The shear strain between [001] and [100] at which the mean nearest-neighbour distance of Si3Ge (Pmc2_1) reaches 2.3626 Å, within 0.0006 Å, is sought by calculations with PET-MAD-S 1.6 in UPET 0.3.1. The available settings are limited to 0, +2.25, +4.5 and +6.75 %.

A value of 2.3656 Å results from the initial run at 0 %.

The first run was made at one end of the available settings, and its value was too high. Only settings on one side remain, so +4.5 % was run next. It gave 2.3580 Å.

A linear estimate from the last two runs places the target at about +1.8 %. The run is made at +2.25 %, the nearest available setting, and gives 2.3622 Å.

This is within the tolerance, and the search ends after three runs.